To answer at which biaxial strain in the (111) plane the minimum direct gap of BaSnO3 (cubic perovskite) reaches 3.133 eV within 0.030 eV, runs with HSE06 in the unnamed plane-wave code are carried out. Within this work, runs are possible at -3, -2, -1 and 0 % and at no other settings.

First, −2 % is tried, giving 3.320 eV.

Since the value is too high and one run alone cannot show the direction, a second run follows at 0 %, giving 3.047 eV.

Drawing a straight line through the last two results puts the target at about −0.6 %, so the next run is at −1 %, the nearest setting available. It gives 3.192 eV.

Neither of the adjacent settings −1 % and 0 % meets the tolerance, although the target of 3.133 eV lies between their results. The closest result belongs to −1 %, with 3.192 eV. A linear estimate between the two puts the crossing at roughly −0.6 %.